Which of 11 crystals that contain aluminium has a formation energy of -0.37 eV/atom, within 0.06 eV/atom? We calculate the formation energy for one candidate at a time, with r2SCAN+rVV10 in VASP 6.6.1.

The mean atomic mass is available for all candidates:

| candidate | structure | mean atomic mass (u) |
|---|---|---|
| Al2B4P3N3 | Amm2 | 19.35 |
| ScAl4GaN6 | P3m1 | 25.55 |
| Al2Ge2O5 | P-3m1 | 31.02 |
| Al4CoNi2Cu | Pmmm | 43.47 |
| AlB3N4 | P-6m2 | 14.43 |
| YSc2AlN4 | Pmm2 | 32.73 |
| Al2B4AsN5 | Cm | 20.18 |
| AlMo3 | Pm-3n | 78.71 |
| AlGeTe3 | P-31m | 96.48 |
| TiTaAl2 | P4/mmm | 70.70 |
| YAlNi | P-62m | 58.19 |

Among crystals that contain aluminium, a higher mean atomic mass has mostly gone with a higher formation energy in earlier results, and the choice follows this. YAlNi comes first and gives -0.61 eV/atom. Since the value is too low, we pick TiTaAl2, whose mean atomic mass is higher at 70.70 u. The result is -0.36 eV/atom. With the target, -0.37 eV/atom, met, this is the crystal sought. The search ends after two runs.